To find a crystal among 12 crystals that contain niobium whose shear modulus is 98.44 GPa, within 4.00 GPa, we run PET-OMat-S calculations in UPET for one candidate at a time. For each candidate the formation energy is already known from earlier calculations. These values are collected below.

| candidate | formation energy (eV/atom) |
|---|---|
| HfTiNbN3 (P3m1) | -1.5119 |
| HfNbAlC (P-3m1) | -0.6258 |
| ZrNb2Ga9 (C2/m) | -0.3407 |
| Nb2NiWMo4 (P4/mmm) | 0.0744 |
| TiNbSiGe (Pmmm) | -0.3615 |
| NbWMo2 (Cmmm) | -0.0473 |
| Sc2TiNbAg4 (Pmm2) | 0.0210 |
| TaNb2CN2 (Imm2) | -0.8650 |
| Nb15In (Pm-3m) | 0.0066 |
| HfNbSi (Ima2) | -0.6557 |
| Nb2Ru9Mo (P4/mmm) | -0.0726 |
| TiNbCu3 (I4mm) | 0.0210 |

The choice is guided by a trend seen in earlier results for crystals that contain niobium: a higher formation energy mostly comes with a lower shear modulus.

For TiNbSiGe, the first candidate, the result is 52.39 GPa.

That falls short, so a crystal with a lower formation energy is next. For TaNb2CN2, with a formation energy of -0.8650 eV/atom, we find 147.26 GPa.

From a linear estimate based on the last two candidates, a formation energy of about -0.6059 eV/atom should meet the target. The nearest remaining crystal is HfNbAlC, with -0.6258 eV/atom, and its result is 100.76 GPa.

It matches the target of 98.44 GPa, and the search stops with this crystal.